Adjusting the biaxial strain in the (001) plane to set the strain normal to the plane of TaNb4N5 (Amm2)

We seek the biaxial strain in the (001) plane at which TaNb4N5 (Amm2) has a strain normal to the plane of -0.75 %, to within 0.08 %, and determine it with PET-MAD-S 1.6 calculations in UPET. For this question the available settings are -1.6, -0.8, +0.8 and +1.6 %, and the answer must be drawn from among them.

At -1.6 %, the starting point, the result is 0.81 %.

The value so far is too high. Since a crystal that is stretched in a plane usually gets thinner across it, the next setting lies on the side that corrects this, and it is -0.8 %. It gives 0.40 %.

A straight line through the last two runs reaches the target at about +1.44 %. The nearest setting available is +1.6 %, which gives -0.79 %.

This lies within the tolerance of the target, so the search ends after three runs.